### Search for a prescribed effective hole mass among crystals with the zinc-blende structure

The target is an effective hole mass of 0.378 mₑ within 0.010 mₑ. Candidates are 11 crystals with the zinc-blende structure, calculated successively with TASK in GPAW. The calculations use structures previously relaxed with PBEsol.

Previously calculated band gaps of the candidates are given below.

```
candidate,band gap (eV)
GaP,2.38
BeTe,3.03
InP,1.85
BeSe,3.91
AlP,2.48
ZnS,3.89
GaSb,0.89
GaAs,1.63
AlAs,2.45
InAs,0.68
BP,1.47
```

Guided by earlier results, in which crystals with the zinc-blende structure with a larger band gap mostly show a larger effective hole mass, the search proceeds accordingly.

First, BeTe is calculated: 0.283 mₑ. This is too low, so a crystal with a larger band gap follows: BeSe (3.91 eV), giving 0.380 mₑ. The target is reached by BeSe, at 0.380 mₑ.